Finding the share of B replaced by Ga that gives BN (zinc blende) the wanted volume per atom

The question is at which share of B replaced by Ga the volume per atom of BN (zinc blende) comes to 6.052 Å³, within 0.300 Å³. It is settled by PBEsol calculations run in VASP. The settings open to us are limited to 0, 25, 50, 75 and 100 %.

A first calculation at 50 % yields 8.358 Å³. The value is above the target. A single run says nothing about direction, so 75 % is tried as well and gives 9.760 Å³.

A straight line through the last two runs reaches the target at about 9 %. The nearest available setting is 0 %, which gives 5.869 Å³. This is within the tolerance, so the search ends.